We search 10 crystals that contain aluminium for a minimum direct gap of 0.997 eV, within 0.100 eV, calculating one candidate at a time with PBEsol in SIESTA 5.4.2. The candidates and their known mean atomic masses are as follows.

```
candidate  structure  mean atomic mass (u)
TaAlO4        Cmc2_1                  45.3
Al3B2As5         R3m                  47.7
YAlGaN3           Cm                  37.9
Al2GaN3        P-3m1                  27.6
TaAlSn2O6     P4/mmm                  54.1
AlGaIn2N4         Cm                  47.8
AlAuSe2        I-42d                  95.5
Al5BN6            R3                  19.1
Al3SbP2         P3m1                  44.1
AlInCO        P6_3mc                  42.5
```

Among crystals that contain aluminium, a higher mean atomic mass has mostly gone with a smaller minimum direct gap in earlier results, and the search uses this.

The first candidate is YAlGaN3, with a minimum direct gap of 2.392 eV. This is too high, so a crystal with a higher mean atomic mass is next: TaAlSn2O6, with 54.1 u. It gives 1.026 eV. This crystal is therefore the one sought, and the search ends after two runs.